## A search over the pressure for a given mean nearest-neighbour distance of KPrH2 (P-3m1)

The exercise asked at which pressure the mean nearest-neighbour distance of KPrH2 (P-3m1) reached 2.5072 Å, within 0.0050 Å. Calculations with PBEsol in the unnamed code were used to answer it. Only 0, 1.5, 3 and 4.5 GPa were open to calculation, so the answer had to be chosen from among these values.

The first run, at 0 GPa, gave 2.5409 Å. The result so far was too high. Since pressure usually brings the atoms closer together, the next run used 1.5 GPa, which gave 2.5055 Å. With the result inside the tolerance around the target of 2.5072 Å, the search finished after two runs.